The search is for a crystal among 14 crystals that contain arsenic whose effective electron mass is 0.5 mₑ within 0.1 mₑ. Calculations with r2SCAN+D3(BJ) in VASP are done for one candidate at a time. From earlier calculations, band gap is available for every candidate and is given in the table below.

\begin{tabular}{lr}
\hline
candidate & band gap (eV) \\
\hline
AlB4As2N3 (Cm) & 0.9 \\
Al4GaSb2As3 (I-4m2) & 1.0 \\
Al3Ga2As5 (I-4m2) & 1.6 \\
AsP2H5O10 (P-1) & 5.1 \\
As2O3 (Fd-3m) & 4.5 \\
Mg2AsCl (P3m1) & 1.9 \\
As2Te3 (Pnma) & 0.3 \\
As2S3 (P2\_1/c) & 2.1 \\
As2SeS2 (I4\_1md) & 1.9 \\
AsSI (Pnma) & 1.6 \\
AlBAsN (P-6m2) & 0.8 \\
As2PH5O10 (P-1) & 4.5 \\
RbMg2AsSe (I-4m2) & 1.0 \\
As2Te2Se (R-3m) & 0.6 \\
\hline
\end{tabular}

Earlier results for crystals that contain arsenic indicate that those with a larger band gap mostly have a larger effective electron mass, and the choice was guided by this.

1. Starting with AsP2H5O10, a value of 0.9 mₑ is found.
2. The value is too high. A candidate with a smaller band gap, As2O3 at 4.5 eV, was calculated next and yields 1.3 mₑ.
3. Contrary to the rule of thumb, As2O3 moved the result away from the target. Band gap alone does not decide the outcome, and the search goes on. To bring the result down, As2S3 was tried, having a smaller band gap of 2.1 eV. It gives 1.1 mₑ.
4. As the result is above the target, As2Te3 was chosen next for its smaller band gap (0.3 eV). This gives 0.2 mₑ.
5. From a straight line through the two most recent results, a band gap of about 0.9 eV is expected to meet the target. AlB4As2N3, with 0.9 eV, is nearest among those left and yields 0.5 mₑ.

With the target of 0.5 mₑ matched within tolerance, the search ends at this crystal after five runs.